For K3Sb (P6_3/mmc), the pressure is varied until the band gap comes within 0.02 eV of 0.96 eV. All runs use r2SCAN in VASP. The choice of setting is limited to 0, 1.5, 3 and 4.5 GPa.

First run: 0.80 eV at 0 GPa.

The search began at the end of the range. That first value was too low. So the remaining settings all lie on one side. Next comes 1.5 GPa, which gives 0.95 eV.

The result meets the target within the tolerance. No further runs are needed.